# Matching a required effective electron mass within a set of crystals that contain tellurium

Aim: among 10 crystals that contain tellurium, find one with an effective electron mass of 0.38 mₑ (tolerance 0.01 mₑ). Each candidate is calculated in turn with LDA, using GPAW. The crystal structures used here come from relaxations done with PBEsol. Earlier calculations already give the minimum direct gap of every candidate. Listed below.

```
candidate	structure	minimum direct gap (eV)
MgCd2Te2Se	P3m1	0.7
Be3CdTe4	Cm	1.7
Ga2TeS2	I4_1md	2.1
CsPTeH2O3	Cm	2.6
Cd3Te2S	I-4m2	0.4
RbInTe2	I4/mcm	1.2
MgTeO4	Cmcm	1.4
AlCd2AgTe4	I-42m	0.7
Ba2MgTeO6	Fm-3m	2.0
LiAlCd2Te4	I-42m	1.4
```

Within crystals that contain tellurium, earlier results suggest that a larger minimum direct gap mostly means a larger effective electron mass. Candidates picked with that in mind.

The first crystal calculated is MgCd2Te2Se, giving 0.08 mₑ. The value is too low, so the next pick has a larger minimum direct gap. Be3CdTe4, with 1.7 eV, gives 0.43 mₑ. Too high, so next a crystal with a smaller minimum direct gap: MgTeO4 (minimum direct gap 1.4 eV), which gives 0.38 mₑ. MgTeO4 gives 0.38 mₑ, close enough to 0.38 mₑ. Stopping here, three runs in all.